This search covers 10 crystals of space group P6/mmm. The target volume per atom is 21.8 Å³, within 0.7 Å³. Candidates are calculated one after the other with PBE+D3(BJ) in the unnamed code.

Known mean atomic mass of the candidates:

\begin{tabular}{lr}
\hline
candidate & mean atomic mass (u) \\
\hline
Hf & 178 \\
Zr & 91 \\
NaC12 & 13 \\
RbCl4 & 45 \\
TiC8 & 16 \\
CsV3Sb5 & 99 \\
LiB8 & 10 \\
MgB2 & 15 \\
NaC8 & 13 \\
HC2 & 8 \\
\hline
\end{tabular}

Among crystals of space group P6/mmm, a higher mean atomic mass mostly goes with a larger volume per atom, according to earlier results. We use this to choose the next candidate.

Start with CsV3Sb5. The run gives 26.0 Å³.

The result is too high. Next is a crystal with a lower mean atomic mass: Zr, with 91 u. It gives 22.2 Å³.

This crystal meets the target. The search is complete.